# Exercise: finding a wanted shear modulus among crystals of space group Pm-3m

We are given 11 crystals of space group Pm-3m. We look for one whose shear modulus equals 27.80 GPa to within 2.00 GPa. Each candidate is calculated separately with PET-MAD-S 1.6 in UPET 0.3.1. Earlier calculations provide one number per candidate, the volume per atom. The table shows them.

| candidate | volume per atom (Å³) |
|---|---|
| GePb3Se4 | 28.1 |
| Ca4TeSe3 | 27.8 |
| La3InC | 28.2 |
| Ge | 19.1 |
| As | 20.0 |
| Ca4SO3 | 16.5 |
| Cs3KCl4 | 40.5 |
| Li4BrCl3 | 17.7 |
| Ca3PbF8 | 14.5 |
| Y4PTe3 | 27.6 |
| ScIn3N4 | 12.3 |

Earlier results give us a guide for crystals of space group Pm-3m. In them, the volume per atom and the shear modulus mostly move in opposite directions. So a larger volume per atom points to a lower shear modulus.

Step 1: calculate Ge. The result is 37.66 GPa. This is too high. So we choose a crystal with a larger volume per atom: As, with 20.0 Å³. It gives 27.76 GPa. The tolerance is met. We have found the crystal after two runs.